At which biaxial strain in the (001) plane does the density of Ti2TaNbRu4 (P4/mmm) reach 10.203 g/cm³, within 0.010 g/cm³? PET-MAD-S 1.6 calculations in UPET 0.3.1 answer this. Calculations are available only at the following settings: 0, +0.8, +1.6 and +2.4 %.

The search begins at 0 %, with a result of 10.499 g/cm³.

The result is too high, and because stretching a crystal usually lowers its density, the next setting is +0.8 %. It yields 10.406 g/cm³.

A linear estimate from the last two runs points to about +2.55 %. The closest setting available is +2.4 %, which gives 10.207 g/cm³.

The target of 10.203 g/cm³ is thus met within the tolerance, and the search stops here.